Calculations in GPAW 26.7.0 with PBE0@PBE are used here. They should find the biaxial strain in the (111) plane at which Ba2ZrPbO6 (Fm-3m) reaches a minimum direct gap of 4.92 eV, within 0.02 eV. All structures come from an earlier relaxation with r2SCAN. We may pick from -1.5, -0.75, 0, +0.75 and +1.5 %. No other setting can be run.

First try: 0 %. This gives 4.71 eV.

This falls short of the target. A single point cannot show the way. At -0.75 %, the second run gives 4.81 eV.

A straight line through the last two runs reaches the target near -1.58 %. The closest available setting is -1.5 %. It gives 4.91 eV.

The result matches 4.92 eV within the tolerance. We stop here.